The Fermi velocity of crystals that contain zirconium and the choice of one crystal to match a target

We searched among 11 crystals that contain zirconium for one with a Fermi velocity of 8.52 ×10⁵ m/s, within 0.20 ×10⁵ m/s, calculating the Fermi velocity of one candidate at a time with OFR2 in VASP 6.6.1. From earlier calculations, the volume per atom was available for all candidates, as shown here.

| candidate | volume per atom (Å³) |
|---|---|
| ZrHf2N (Cmmm) | 17.31 |
| ZrTe (WC type) | 23.66 |
| Zr2TiAl (P4/mmm) | 19.54 |
| Zr2TiIn (P4/mmm) | 20.92 |
| ZrTiCN (R3m) | 11.11 |
| ZrTi2C (Cmmm) | 15.70 |
| ZrTi2O (Cmmm) | 14.60 |
| Zr2TiZn (P4/mmm) | 19.11 |
| ZrNbCN (R3m) | 11.62 |
| ZrHfCN (R3m) | 12.16 |
| ZrTi2N (Cmmm) | 14.93 |

Earlier data on crystals that contain zirconium showed a larger volume per atom mostly paired with a lower Fermi velocity. The next candidate was chosen with this in mind.

A first run was made for ZrTe, giving 2.70 ×10⁵ m/s. The value lay below the target, so the search moved to a smaller volume per atom. For ZrHfCN, with 12.16 Å³, the calculation gave 8.49 ×10⁵ m/s. The value was close enough to 8.52 ×10⁵ m/s, and the search stopped with this crystal.